## Selecting from crystals with the zinc-blende structure by lattice thermal conductivity at 300 K

The aim is to find, among 12 crystals with the zinc-blende structure, one with a lattice thermal conductivity at 300 K of 36.0 W/(m K), within 5.0 W/(m K). Candidates are calculated one after another with r2SCAN in VASP 6.6.1. Known values of the transverse speed of sound, from earlier calculations, are listed for each candidate below.

| candidate | transverse speed of sound (km/s) |
|---|---|
| InAs | 2.28 |
| HgTe | 1.34 |
| GaAs | 2.95 |
| CdS | 1.89 |
| BAs | 5.13 |
| SiGe | 4.02 |
| BeSe | 3.65 |
| InSb | 2.01 |
| InP | 2.72 |
| MgSe | 2.35 |
| MgTe | 1.92 |
| ZnS | 2.88 |

Earlier results for crystals with the zinc-blende structure show that those with a higher transverse speed of sound mostly have a higher lattice thermal conductivity at 300 K. This guides the choice of the next candidate.

The first candidate is BeSe. Its lattice thermal conductivity at 300 K comes out as 102.5 W/(m K). That is too high, so the next candidate has a lower transverse speed of sound: GaAs, with 2.95 km/s. It gives 43.6 W/(m K). A straight line through the last two results reaches the target at a transverse speed of sound near 2.86 km/s. Next is ZnS, closest at 2.88 km/s, which gives 35.4 W/(m K). This crystal is the one that was looked for, and the search ends after three runs.